The aim is a maximum zone-centre vibration frequency of 628.6 cm⁻¹ (tolerance 3.0 cm⁻¹) for Al3GaB2P6 (Cm), to be reached by varying the share of P replaced by As. Calculations use PET-OMat-S in UPET. No setting other than 16.7, 66.7, 83.3 and 100 % can be sampled.

We start at 83.3 % and obtain 594.0 cm⁻¹. The value is too low. To learn which way to move, a second run at 100 % is made, giving 585.7 cm⁻¹. A straight line through the last two runs reaches the target at about 14 %. The nearest available setting, 16.7 %, gives 637.2 cm⁻¹. Between 16.7 % and 83.3 % the result crosses the target, so the run at 66.7 % follows, giving 628.1 cm⁻¹. This lies within the tolerance, and the search ends after four runs.